At which share of Ge replaced by Al does the lattice parameter c of Ge3C (Cm) come to 10.896 Å, within 0.010 Å? This is found out here by a series of calculations with MACE-MPA-0, carried out in MACE. It should be kept in mind that runs are possible at 0, 3.7, 5.56 and 11.11 % and at no other settings.

The search is started at 5.56 %, where 10.797 Å is obtained. This value is too low. From a single run it cannot be told in which direction to go, so a second run is made at 3.7 %. It gives 10.766 Å. A straight line through the last two runs reaches the target at about 11.5 %. The nearest setting available is 11.11 %, where 10.901 Å is obtained. This is within the tolerance, so the search is complete.